Calculations with SevenNet-0 in SevenNet are used to find, among 11 nitrogen-doped crystals that contain oxygen, a crystal with a substitution energy of 4.98 eV, within 0.10 eV. The candidates are treated one at a time.

Values of the change in volume per atom, obtained in earlier calculations, are available for all candidates and are given below.

```
candidate	crystal structure	defect	change in volume (%)
InCu3O2	R-3m	N-doped, cell of 24 atoms	0.345
Y2Ti2O7	Fd-3m	N-doped, cell of 44 atoms	0.445
Li3ClO	Pm-3m	N-doped, cell of 40 atoms	1.628
Ba2ScTaO6	Amm2	N-doped, cell of 30 atoms	-0.016
NbSi2BiO8	I-4m2	N-doped, cell of 36 atoms	0.242
HfO2	P2_1/c	N-doped, cell of 24 atoms	0.480
Si2SnO6	C2	N-doped, cell of 36 atoms	-2.922
MgZn6CdO8	Cm	N-doped, cell of 32 atoms	0.170
Ca6PtO8	Fm-3m	N-doped, cell of 60 atoms	0.497
ZrO2	Pca2_1	N-doped, cell of 24 atoms	0.744
Cu2O	P4_2/nnm	N-doped, +0.8% biaxial strain in the (001) plane, cell of 24 atoms	-0.605
```

The choice of candidates draws on earlier results for nitrogen-doped crystals that contain oxygen, which indicate that a larger change in volume per atom mostly goes together with a higher substitution energy.

The calculation for N-doped ZrO2, taken first, gives 5.12 eV.

The result is above the target, which points to a crystal with a smaller change in volume per atom. For N-doped Ca6PtO8, with a change in volume per atom of 0.497 %, the value obtained is 4.93 eV.

The result matches the target of 4.98 eV within the tolerance, so this crystal is identified as the one sought.